## Search among crystals of space group Pmc2_1 that contain selenium for a target band gap

A crystal with a band gap of 0.45 eV, to within 0.07 eV, is to be found among 12 crystals of space group Pmc2_1 that contain selenium. Each candidate is calculated in turn with PBEsol in Quantum ESPRESSO 7.5. For all candidates, the mean atomic mass is known beforehand. The values are listed below.

| candidate | mean atomic mass (u) |
|---|---|
| MgZnSe2 | 61.91 |
| GeSnSeS | 75.59 |
| GePbSeS | 97.72 |
| LiHSe | 28.97 |
| Hg2TeSe | 151.94 |
| Ti2SeS | 51.69 |
| Cd2SeS | 83.96 |
| Cd2TeSe | 107.85 |
| Zn2SeS | 60.45 |
| Zn2TeSe | 84.33 |
| TaInSeS | 101.70 |
| Hg2SeS | 128.05 |

Earlier results for crystals of space group Pmc2_1 that contain selenium show that those with a higher mean atomic mass mostly have a smaller band gap. This was used to guide the choice of candidates.

The first candidate is LiHSe, and its band gap comes out as 2.47 eV. Since the value is too high, a candidate with a higher mean atomic mass is chosen. Cd2TeSe (107.85 u) gives 0.46 eV. The target of 0.45 eV is matched within the tolerance by this crystal, and the search was closed after two runs.